Searching among crystals of three elements for a target bulk modulus

Here the question was which of 13 crystals of three elements reaches a bulk modulus of 191.31 GPa, to within 10.00 GPa. The candidates were done one after another with SevenNet-0 in SevenNet 0.13.0.

Previous calculations provide the volume per atom of all candidates, as follows:

<table>
<tr><th>candidate</th><th>structure</th><th>volume per atom (Å³)</th></tr>
<tr><td>ZrVN2</td><td>P4/mmm</td><td>10.8</td></tr>
<tr><td>Al2B3Sb5</td><td>Imm2</td><td>22.1</td></tr>
<tr><td>AlFeNi6</td><td>P4/mmm</td><td>11.1</td></tr>
<tr><td>Al4Sb3As</td><td>Cm</td><td>28.3</td></tr>
<tr><td>Na3AuO</td><td>Pm-3m</td><td>20.0</td></tr>
<tr><td>MgHf2Ti</td><td>Pmm2</td><td>21.0</td></tr>
<tr><td>PtRhRu2</td><td>P3m1</td><td>14.5</td></tr>
<tr><td>Zr7VN8</td><td>P-3m1</td><td>12.3</td></tr>
<tr><td>Sr3PbO4</td><td>Pm-3m</td><td>17.8</td></tr>
<tr><td>Mg2CdCu</td><td>Heusler</td><td>18.3</td></tr>
<tr><td>Si3Sn2C5</td><td>P3m1</td><td>12.8</td></tr>
<tr><td>Ti3CN2</td><td>P-3m1</td><td>9.8</td></tr>
<tr><td>CoNiMo2</td><td>Pmmm</td><td>13.2</td></tr>
</table>

The choice is guided by earlier results for crystals of three elements: in those, a larger volume per atom mostly came with a lower bulk modulus.

1. The search begins with Mg2CdCu. Its bulk modulus is 61.54 GPa.
2. That is too low, so the next candidate should have a smaller volume per atom: AlFeNi6, with a volume per atom of 11.1 Å³. It gives 186.29 GPa.

This crystal is the answer, since its result is within the tolerance of the target.